# The ionisation energy of films that contain cadmium: looking for a target value

Out of 12 films that contain cadmium, I looked for one with an ionisation energy of 2.434 eV, within 0.030 eV. Each candidate was calculated in turn using PBEsol in the unnamed code.

For each of the candidates, the mean nearest-neighbour distance is known from previous calculations. These values are given below.

<table>
<tr><th>candidate</th><th>crystal structure</th><th>film</th><th>mean nearest-neighbour distance (Å)</th></tr>
<tr><td>Zn2Cd3Te3S2(11-20)</td><td>R3m</td><td>6.4 Å</td><td>2.5133</td></tr>
<tr><td>ZnCdHg4Se6(010)</td><td>Cm</td><td>19.2 Å</td><td>2.5489</td></tr>
<tr><td>ZnCd2S3(100)</td><td>C2</td><td>6.0 Å</td><td>2.3512</td></tr>
<tr><td>Cs4CdAsP(11-20)</td><td>R3m</td><td>15.5 Å</td><td>3.0385</td></tr>
<tr><td>CdO(001)</td><td>P4_2/mnm</td><td>3.6 Å</td><td>2.0383</td></tr>
<tr><td>Zn2Cd2TeS3(11-20)</td><td>P3m1</td><td>8.1 Å</td><td>2.3792</td></tr>
<tr><td>MgZn2Cd3O6(10-10)</td><td>P31m</td><td>15.2 Å</td><td>1.9941</td></tr>
<tr><td>Cd2SeS(100)</td><td>P4/nmm</td><td>4.0 Å</td><td>2.5317</td></tr>
<tr><td>ZnCdTe2(010)</td><td>Cm</td><td>11.1 Å</td><td>2.6474</td></tr>
<tr><td>Cd5Te3Se2(100)</td><td>I-4m2</td><td>6.7 Å</td><td>2.6714</td></tr>
<tr><td>Mg2CdHgTe4(11-20)</td><td>P3m1</td><td>4.6 Å</td><td>2.7280</td></tr>
<tr><td>CdHg4S5(11-20)</td><td>R3m</td><td>8.3 Å</td><td>2.4702</td></tr>
</table>

Among films that contain cadmium, previous results show that the ionisation energy is mostly lower where the mean nearest-neighbour distance is larger, so the choice was guided by the mean nearest-neighbour distance.

The calculation for MgZn2Cd3O6(10-10), the first candidate, gives 5.820 eV. The value is above the target, so the next candidate has a larger mean nearest-neighbour distance. This is Cs4CdAsP(11-20) (3.0385 Å), which gives 2.452 eV. This is within the tolerance, so this crystal is the one that was being looked for.